## Searching films with (001) faces that contain silicon for a target ionisation energy

Using the unnamed code at the r2SCAN level, I search 10 films with (001) faces that contain silicon for an ionisation energy of 5.0 eV, with a tolerance of 0.1 eV, calculating one candidate at a time.

The table gives the band gap of every candidate, as obtained in earlier calculations.

```
candidate	crystal structure	film	band gap (eV)
KAgSiO3(001)	C2/c	10.0 Å	2.5
AlSiP3(001)	Pnma	9.1 Å	0.5
Si(001)	diamond	16.3 Å, H-capped	1.1
Si3Ge2(001)	C2/m	5.4 Å, H-capped	2.4
ZrSiO4(001)	I4_1/a	13.1 Å	4.6
MgSiO3(001)	C2/m	22.2 Å	3.5
Sr3SiO(001)	Pnma	10.6 Å	0.3
SiO2(001)	rutile	6.7 Å	3.3
SiGeO4(001)	P2_1/c	9.4 Å	3.5
SiGe(001)	C2/c	4.8 Å, H-capped	2.1
```

Since earlier results for films with (001) faces that contain silicon mostly pair a larger band gap with a higher ionisation energy, I use the band gap to pick which candidate to try.

SiGeO4(001) is calculated first and gives 7.4 eV.

With the result above the target, I move to Si(001), whose band gap of 1.1 eV is smaller. The calculation gives 5.0 eV.

I therefore take this crystal as the one I was looking for, since its result meets the target within the tolerance. In total I made two runs.